# Finding the pressure that gives PbF2 (fluorite) a target maximum zone-centre phonon frequency without LO shift

The question here is at which pressure the maximum zone-centre phonon frequency without LO shift of PbF2 (fluorite) reaches 319.56 cm⁻¹, within 3.00 cm⁻¹. We answer it with PBEsol calculations in VASP 6.6.1. Calculations are possible at 5, 10, 15 and 20 GPa, and at no other settings.

Running at 10 GPa first, we obtain 298.17 cm⁻¹. Since the result falls short and a single run shows no direction, we check 20 GPa as well. There the value is 334.29 cm⁻¹.

From the last two runs, a linear estimate lands at about 15.9 GPa. The closest setting we have is 15 GPa. There the value is 317.49 cm⁻¹. This meets the target within the tolerance. The search took three runs in total.